This search determines the biaxial strain in its plane that gives HfVS4 (single layer) a mean nearest-neighbour distance of 2.4515 Å within 0.0010 Å. Each run is a SevenNet-0 calculation in SevenNet 0.13.0. Results can be obtained for 0, +1, +2 and +4 %, and for no setting in between or beyond.

The first run, at 0 %, gives 2.4222 Å. The last result is too low. Given that stretching a crystal usually moves its atoms apart, the search moves to +2 %. This setting yields 2.4365 Å.

The last two runs define a straight line that meets the target at about +4.1 %. Running at the nearest available setting, +4 %, gives 2.4514 Å. The result lies close enough to the target of 2.4515 Å, so no further run is needed.